The task is to find, among 8 crystals that contain phosphorus, one whose minimum optical phonon frequency is 73.05 cm⁻¹ to within 5.00 cm⁻¹. Each candidate is calculated in turn with PBEsol+D3 in SIESTA.

Earlier calculations give the bulk modulus of each candidate, listed in the table below.

```
candidate     structure  bulk modulus (GPa)
Sr2Au2AsP         P-6m2                  64
P2Te2Se            R-3m                  52
SiBPN4               R3                 204
LiZnP      half-Heusler                  71
AgBiPCl             R3m                  65
AlTlAsP             R3m                  65
In3AsP2            Imm2                  64
AlInBiP            P3m1                  54
```

Earlier calculations on crystals that contain phosphorus show that the minimum optical phonon frequency mostly increases with the bulk modulus. This rule, which we apply only to crystals that contain phosphorus, guides the choice.

1. The first candidate is AlInBiP, and its minimum optical phonon frequency comes out as 32.85 cm⁻¹.
2. The result is below the target. The next candidate should have a higher bulk modulus, so we take LiZnP (71 GPa) and obtain 257.21 cm⁻¹.
3. This is too high, so we turn to a crystal with a lower bulk modulus: Sr2Au2AsP, with 64 GPa. It gives 44.78 cm⁻¹.
4. Since the value is too low, we look for a higher bulk modulus. AgBiPCl, at 65 GPa, gives 70.06 cm⁻¹.

Since this crystal meets the target, the search is finished after four runs.